Screening of crystals of three elements for mean nearest-neighbour distance

Which of 11 crystals of three elements has a mean nearest-neighbour distance of 3.1560 Å, within 0.0200 Å? The mean nearest-neighbour distance is calculated for one candidate at a time with WC in ABINIT 10.8.3. For each candidate the mean atomic mass is known beforehand:

```
candidate         structure  mean atomic mass (u)
TaNbP2                 Imm2                  84.0
AlSbP2                 P3m1                  52.7
AlB3P4                P-43m                  22.9
CsMgF3     cubic perovskite                  42.8
CsBr2F               P4/mmm                  77.9
LiGa2Ru             Heusler                  61.9
ZrSiC2               P6_3mc                  35.8
KGeI3      cubic perovskite                  98.5
KMgF3      cubic perovskite                  24.1
RbMgF3     cubic perovskite                  33.4
VFeSb          half-Heusler                  76.2
```

Earlier results for crystals of three elements show that those with a higher mean atomic mass mostly have a larger mean nearest-neighbour distance, which guides the choice of candidates.

1. Starting with TaNbP2, the result is 2.5189 Å.
2. Since the value is too low, KGeI3 follows, with its higher mean atomic mass of 98.5 u. The result is 3.1667 Å.

This meets the target of 3.1560 Å within the tolerance, so the crystal is the one looked for.